This entry finds the strain along [110] under uniaxial stress at which the transverse strain of NbRu (P4/mmm) reaches 0.39 %, within 0.04 %. Calculations with PBEsol in VASP 6.6.1 supply each value. Only the settings -1, -0.5, +0.5 and +1 % are available for this search.

The first run, at +0.5 %, gives −0.19 %. The value so far is too low. Since a crystal that is stretched in one direction usually shrinks across it, the search moves to −1 %, which gives 0.40 %.

With this result inside the tolerance, the search concludes after two runs. An interpolation between the runs puts the exact value of 0.39 % near −0.975 %.